# Search over biaxial strain in the (001) plane for a wanted mean nearest-neighbour distance of Ti2Cd (I4/mmm)

Calculations with MACE-MPA-0 in MACE determine the biaxial strain in the (001) plane that brings the mean nearest-neighbour distance of Ti2Cd (I4/mmm) to 2.8276 Å within 0.0020 Å. Runs are possible only at -0.8, 0, +0.8 and +1.6 %.

Run 1 at 0 %: 2.8317 Å.

The result is too high, and stretching a crystal usually moves its atoms apart. The search therefore continues with -0.8 %, giving 2.8232 Å. The available settings cannot reach 2.8276 Å within tolerance. It falls between the results for the neighbours -0.8 % and 0 %, of which 0 % is nearer at 2.8317 Å. Linear interpolation suggests a setting of about -0.39 %.